Searching among crystals that contain niobium for a target formation energy

The question here is which of 10 crystals that contain niobium has a formation energy of −1.10 eV/atom, within 0.05 eV/atom. The formation energy is calculated for one candidate at a time with PBE+D3(BJ) in VASP.

Earlier calculations give the volume per atom of each candidate, as listed below.

| candidate | structure | volume per atom (Å³) |
|---|---|---|
| NbMo3Te3Se2S3 | Pm | 20.76 |
| NaNbSb2O6 | P4mm | 14.41 |
| Nb2Te2SeS | P3m1 | 22.79 |
| ZrNbMo4S12 | Cm | 17.79 |
| Nb2O5 | Pmmn | 14.08 |
| Nb3MoSe3S5 | Pm | 19.23 |
| NbMo3Se8 | Pmm2 | 19.96 |
| NbSbBr | R3m | 23.82 |
| NbAsI | P3m1 | 22.92 |
| NbSn3Se4S4 | Pm | 24.08 |

Among crystals that contain niobium, a larger volume per atom has mostly gone with a higher formation energy in earlier results, and the choice of candidates follows this.

The first candidate is Nb2Te2SeS, with a formation energy of −0.71 eV/atom.

Too high a result points to a smaller volume per atom, and NbMo3Te3Se2S3, at 20.76 Å³, is calculated next, yielding −0.67 eV/atom.

The result for NbMo3Te3Se2S3 moved away from the target, against the rule of thumb, so volume per atom is not all that counts. The search continues. Next comes Nb3MoSe3S5, chosen for its smaller volume per atom of 19.23 Å³ because the last result was too high, and it yields −1.00 eV/atom.

The last two results, joined by a straight line, point to a volume per atom of about 18.77 Å³. With 17.79 Å³, ZrNbMo4S12 comes closest of the remaining candidates. Its result is −1.07 eV/atom.

Since the result is close enough to the target of −1.10 eV/atom, this is the crystal sought, found after four runs.